### A target formation energy among crystals of space group P4/mmm

The task is to find which of 12 crystals of space group P4/mmm has a formation energy of -0.7576 eV/atom, within 0.1000 eV/atom. The formation energy is calculated for one candidate at a time, with r2SCAN in the unnamed code. The following table gives the volume per atom of every candidate, as found in earlier calculations.

<table>
<tr><th>candidate</th><th>volume per atom (Å³)</th></tr>
<tr><td>TaPt</td><td>16.1</td></tr>
<tr><td>SrSc2ZrO6</td><td>12.6</td></tr>
<tr><td>AlInPt6</td><td>15.5</td></tr>
<tr><td>Al3Ni2Rh</td><td>12.3</td></tr>
<tr><td>CeSnO4</td><td>12.2</td></tr>
<tr><td>AlInAu6</td><td>17.6</td></tr>
<tr><td>SrSc2HfO6</td><td>12.5</td></tr>
<tr><td>Ba2TiRuO6</td><td>12.8</td></tr>
<tr><td>ThPb</td><td>30.1</td></tr>
<tr><td>SrSc2TiO6</td><td>12.5</td></tr>
<tr><td>TaRh</td><td>15.6</td></tr>
<tr><td>AlInIr6</td><td>14.8</td></tr>
</table>

For crystals of space group P4/mmm, earlier results indicate that the volume per atom and the formation energy mostly rise together, with a larger volume per atom going with a higher formation energy. We let this guide the search.

The first candidate is AlInIr6, whose formation energy comes out at -0.1312 eV/atom. Since the result is above the target, we turn to a crystal with a smaller volume per atom, namely Al3Ni2Rh (12.3 Å³). It gives -0.8272 eV/atom. We have therefore found the crystal in question and can stop here.